### A target minimum direct gap among crystals of space group P3m1 that contain oxygen

This part of the data set looks for a crystal among 9 crystals of space group P3m1 that contain oxygen whose minimum direct gap is 4.3 eV, to within 0.1 eV. Candidates are calculated one after the other with LDA in GPAW 26.7.0. The following table lists the candidates together with their formation energy, which earlier calculations had already provided.

| candidate | formation energy (eV/atom) |
|---|---|
| MgZn3Cd2O6 | −1.6985 |
| Si3GeO8 | −2.6610 |
| MgZn3O4 | −2.0113 |
| LaYO3 | −3.8016 |
| YAlO3 | −3.3750 |
| MgZn2CdO4 | −1.8503 |
| LaLuO3 | −3.7331 |
| MgZnO2 | −2.3168 |
| Si3SnO8 | −2.5663 |

Among crystals of space group P3m1 that contain oxygen, earlier results indicate that a higher formation energy mostly goes with a smaller minimum direct gap, so the search was steered by the formation energy of each candidate. A first calculation, for YAlO3, returns 3.3 eV. Being below the target, this calls for a lower formation energy. The next candidate is therefore LaYO3, whose formation energy of −3.8016 eV/atom leads to 4.3 eV. This crystal is the one that was looked for, and the search stopped here.